The candidates are 14 crystals of space group R3m that contain nitrogen. The goal is an elastic constant C13 of 94 GPa, within 2 GPa. Each candidate is calculated separately with PET-OMAD-S in UPET 0.3.1. The following table lists the volume per atom of each candidate. These values come from earlier calculations.

| candidate | volume per atom (Å³) |
|---|---|
| In2PN | 20.2 |
| GaInAsN | 18.7 |
| Ga2In2AsN3 | 16.0 |
| Ga2In3Sb4N | 27.9 |
| VWCN | 9.5 |
| GaInSb2N4 | 15.3 |
| SrCaNCl | 20.3 |
| Ga3InSb3N | 24.5 |
| YSc3InN5 | 12.0 |
| CuRh2N2Cl2 | 13.7 |
| Ga2In3N5 | 13.9 |
| SiGe4SnN8 | 10.2 |
| YSc2AlN4 | 11.2 |
| YSc2Ga2N5 | 11.0 |

In earlier results for crystals of space group R3m that contain nitrogen, the volume per atom and the elastic constant C13 mostly move in opposite directions. Candidates with a larger volume per atom are therefore expected to have a lower elastic constant C13. This guides the choice.

The search starts with YSc3InN5. The result is 90 GPa. The target is higher than this result. The next choice is YSc2AlN4, whose volume per atom is smaller, at 11.2 Å³. It gives 91 GPa. The value falls short of the target. A crystal with a smaller volume per atom is chosen next: YSc2Ga2N5, at 11.0 Å³. It gives 94 GPa. This crystal meets the tolerance. The search among candidates is complete.